The aim is to identify the biaxial strain in the (010) plane for which Ta2GeTe (Imm2) exhibits a mean nearest-neighbour distance of 2.670 Å within 0.001 Å. The calculations employ PBEsol as implemented in GPAW. The set of settings at which runs were possible comprises -3, -1.5, 0, +1.5 and +3 % and no others.

We begin at 0 %, which gives 2.658 Å. The value obtained so far is too low. Since stretching a crystal usually moves its atoms apart, the next run used +3 %, which gave 2.670 Å. The result agrees with the target of 2.670 Å within the tolerance, which concludes the search.